Calculations with MACE-MPA-0 in MACE were used to determine the biaxial strain in the (0001) plane at which Ti2Pt2SiGe (R3m) attains a density of 9.22 g/cm³, within 0.01 g/cm³. Within this study, runs can be made at -0.8, 0, +0.8 and +1.6 % and at no other setting.

Starting from 0 %, we obtain 9.25 g/cm³. At this stage the result was too high. It is known that stretching a crystal usually lowers its density, so +1.6 % was chosen next, giving 9.10 g/cm³.

Bracketed between 0 % and +1.6 %, the target was approached with a run at +0.8 %, which gives 9.18 g/cm³. Between the adjacent settings 0 % and +0.8 % the result passes through the target of 9.22 g/cm³, yet neither falls within the tolerance. 0 % gives the nearest value, 9.25 g/cm³. Interpolating linearly, the target would be met at about +0.34 %.